# Search for the biaxial strain in the (001) plane that gives Sr2RuSnO6 (I4/m) a target density

At which biaxial strain in the (001) plane does Sr2RuSnO6 (I4/m) have a density of 5.88 g/cm³? A deviation of up to 0.01 g/cm³ is accepted. The search uses PBE calculations run in VASP. No runs can be made at settings other than 0, +1.2, +2.4 and +3.6 %.

At 0 %, the first run gives 6.18 g/cm³. Status: the value is too high. Known relation: stretching a crystal usually lowers its density. Next setting: +1.2 %. Result: 6.08 g/cm³.

A straight line through the last two runs reaches the target at about +3.6 %. The nearest available setting is +3.6 %. It gives 5.88 g/cm³. This matches the target of 5.88 g/cm³ closely enough. The search ends.

The table that follows records each run of the procedure above in its order of execution.

\begin{tabular}{lr}
\hline
strain (\%) & density (g/cm³) \\
\hline
0 & 6.18 \\
1.2 & 6.08 \\
3.6 & 5.88 \\
\hline
\end{tabular}